To establish the biaxial strain in the (001) plane at which the maximum zone-centre phonon frequency without LO shift of AlInAs2 (P-4m2) equaled 344.6 cm⁻¹ to within 1.0 cm⁻¹, a series of PBEsol calculations was run in VASP. Only the settings -2.4, -1.2, 0, +1.2 and +2.4 % were available for the calculations.

At +2.4 %, the initial run resulted in 330.1 cm⁻¹.
Since the opening run at an outermost setting fell short of the target, the search continued on the one remaining side, with +1.2 %, which yielded 337.5 cm⁻¹.
A linear estimate based on the last two runs gave about 0.0 %, and the next calculation was made at the nearest setting, 0 %. It gave 344.7 cm⁻¹.
This value fell within the tolerance, so the search was concluded after three runs.